The question is which of 9 crystals that contain magnesium has a formation energy of -1.8097 eV/atom, within 0.0900 eV/atom. The formation energy is calculated with MACE-MPA-0 in MACE 0.3.16, one candidate at a time.

Earlier calculations give the mean nearest-neighbour distance for every candidate. They are listed here.

| candidate | mean nearest-neighbour distance (Å) |
|---|---|
| MgBi2O6 (P4_2/mnm) | 2.1092 |
| Mg2Zn2CdO5 (Imm2) | 2.0207 |
| Mg2TiO4 (Imma) | 1.9891 |
| MgCd (R-3m) | 3.0704 |
| SrMgO4 (P2_1/c) | 1.7572 |
| Mg2SiSnAs4 (C2) | 2.4886 |
| Mg2TiGeO6 (P4/mmm) | 2.0256 |
| MgCo6Sn6 (P6/mmm) | 2.6585 |
| MgReBiSb (I4/mmm) | 2.9281 |

Candidates are chosen with one trend in mind. In earlier results for crystals that contain magnesium, those with a larger mean nearest-neighbour distance mostly show a higher formation energy.

First, Mg2SiSnAs4 is calculated. It gives -0.3045 eV/atom. The value is too high. The next crystal, Mg2TiO4, has a smaller mean nearest-neighbour distance of 1.9891 Å. The result is -3.0189 eV/atom. By a straight line through the last two results, the target lies near a mean nearest-neighbour distance of 2.2116 Å. The next candidate is MgBi2O6, with 2.1092 Å. It gives -1.4171 eV/atom. From a straight line through the last two results, the mean nearest-neighbour distance should be about 2.0798 Å. Mg2TiGeO6, with 2.0256 Å, is the nearest one left. It gives -2.2323 eV/atom. The search ends here without a match. Based on the results so far and the rule that guided the search, the wanted crystal should have a mean nearest-neighbour distance between 2.0256 Å and 2.1092 Å. None of the untried candidates falls in that range. The closest result was that of MgBi2O6, at -1.4171 eV/atom.